Using MACE and MACE-MPA-0, we sought the strain along [110] under uniaxial stress at which the density of SrZrO3 (I4/mcm) comes to 5.241 g/cm³, with a tolerance of 0.006 g/cm³. The possible settings are -3, -2, -1 and 0 %, and no others.

A first calculation at 0 % yields 5.224 g/cm³. The value so far is too low. Since stretching a crystal usually lowers its density, the next setting is -1 %, which gives 5.256 g/cm³. Neither -1 % nor 0 %, which are neighbours among the available settings, gives a result within tolerance, although 5.241 g/cm³ lies between the two. The nearest result is 5.256 g/cm³, from -1 %. Interpolating linearly gives about -0.5 %.